Band gap of MgI2 (CdI2 type) as a function of share of I replaced by Cl

Sought: the share of I replaced by Cl that gives MgI2 (CdI2 type) a band gap of 5.378 eV ± 0.100 eV. Method: rev-vdW-DF2. Program: VASP. Calculations are available only at 0, 16.7, 83.3 and 100 %.

Run 1: 0 %, result 3.406 eV.

Run 1 was placed at a boundary setting and returned a value below the target. All remaining candidates lie on one side of it. The next run, at 83.3 %, returned 4.542 eV.

The target has not yet been reached in this direction. At 100 %, further on, the value is 5.374 eV.

The deviation from the target 5.378 eV is within the tolerance, so the search stops here.